For CdS (zinc blende), we vary the share of Cd replaced by Mg until the mean nearest-neighbour distance matches 2.5454 Å to within 0.0050 Å, calculated with r2SCAN in the unnamed code. Only the settings 0, 16.7, 66.7, 83.3 and 100 % are admissible for the calculations.

At 100 %, the initial calculation yields 2.4517 Å.

The first run used a setting at one end of the available range and gave a value below the target, so only settings on one side remain. The next run, at 83.3 %, gives 2.4555 Å.

The result moved toward the target without reaching it. A run further on, at 66.7 %, returns 2.4635 Å.

The step was too small, though correctly directed. The next run, at 0 %, gives 2.5451 Å.

This lies within the tolerance, and the search ends after four runs.

The complete sequence of runs is given in the table below.

| share replaced (%) | mean nearest-neighbour distance (Å) |
|---|---|
| 100 | 2.4517 |
| 83.3 | 2.4555 |
| 66.7 | 2.4635 |
| 0 | 2.5451 |